I used PBEsol in VASP 6.6.1 to find which of 9 crystals that contain manganese reaches a formation energy of -0.266 eV/atom. The tolerance was 0.060 eV/atom, and each run covered one candidate. Here is the mean nearest-neighbour distance of each candidate, taken from earlier calculations.

```
candidate    structure  mean nearest-neighbour distance (Å)
BaMnWSiO6        F-43m                               2.1178
MnBeN2        P6_3/mmc                               1.9048
MnCo3Ge3Pb          R3                               2.3823
MnIn2FeO6        P-6m2                               1.9916
Mn4Hg2TeSe5       P3m1                               2.5615
MnCoCu3Pd3       P-4m2                               2.5756
Y2MnIrPb2        P-4m2                               2.8885
MgMn2B2           Cmmm                               2.0349
Mn2FeSe2S         P3m1                               2.4222
```

Among crystals that contain manganese, a larger mean nearest-neighbour distance mostly goes with a higher formation energy. That is what earlier results show. It guided my choice here. The first candidate is MnIn2FeO6. Its formation energy comes out as -1.558 eV/atom. That is too low. So the next candidate has a larger mean nearest-neighbour distance: MnCoCu3Pd3, at 2.5756 Å. It gives -0.008 eV/atom. The linear estimate from the last two results points to a mean nearest-neighbour distance near 2.4784 Å. The closest remaining candidate is Mn2FeSe2S, with 2.4222 Å. Its result is -0.243 eV/atom. This is the one. The search among the crystals stops here.